Adjustment of biaxial strain in the (001) plane for a prescribed mean nearest-neighbour distance of VIrSi2 (Pmc2_1)

The biaxial strain in the (001) plane at which the mean nearest-neighbour distance of VIrSi2 (Pmc2_1) comes to 2.3202 Å, within 0.0020 Å, is sought. Calculations were performed with PBEsol in VASP. No settings other than -3, -2, -1 and 0 % were considered in the calculations.

The search is started at -3 %, where 2.3108 Å is obtained. The next run used -2 %, which gave 2.3202 Å. This setting was chosen on the side indicated by physics, since stretching a crystal usually moves its atoms apart and the preceding value was too low. This value lies within the tolerance, so the search was concluded after two runs.